The search covers 11 crystals of space group P3m1. The goal is a minimum optical phonon frequency of 109 cm⁻¹ within 1 cm⁻¹, calculated for each candidate in turn with PET-OMat-S+D3(BJ) in UPET.

Earlier calculations give the mean nearest-neighbour distance for every candidate. We collect these values in the following table.

```json
[
  {"candidate": "Ga4SeS3", "mean nearest-neighbour distance (Å)": 2.38},
  {"candidate": "Al3Ga5Se8", "mean nearest-neighbour distance (Å)": 2.47},
  {"candidate": "Mg3Zn3Te5S", "mean nearest-neighbour distance (Å)": 2.61},
  {"candidate": "Al8Se5S3", "mean nearest-neighbour distance (Å)": 2.40},
  {"candidate": "Al3Ga5S8", "mean nearest-neighbour distance (Å)": 2.33},
  {"candidate": "HgPbI4", "mean nearest-neighbour distance (Å)": 3.14},
  {"candidate": "GaInN2", "mean nearest-neighbour distance (Å)": 2.00},
  {"candidate": "Al3Ga5Te8", "mean nearest-neighbour distance (Å)": 2.58},
  {"candidate": "Ga4Te3S", "mean nearest-neighbour distance (Å)": 2.53},
  {"candidate": "Mo2TeS3", "mean nearest-neighbour distance (Å)": 2.46},
  {"candidate": "Ga4In4Se5S3", "mean nearest-neighbour distance (Å)": 2.53}
]
```

The choice follows a trend from earlier results for crystals of space group P3m1. Where the mean nearest-neighbour distance is larger, the minimum optical phonon frequency is mostly lower.

1. The first candidate is Al3Ga5Se8, and its minimum optical phonon frequency comes out as 13 cm⁻¹.
2. To raise the value, you take GaInN2, with a smaller mean nearest-neighbour distance (2.00 Å), and obtain 109 cm⁻¹.

That matches the target of 109 cm⁻¹, and the search ends after two runs.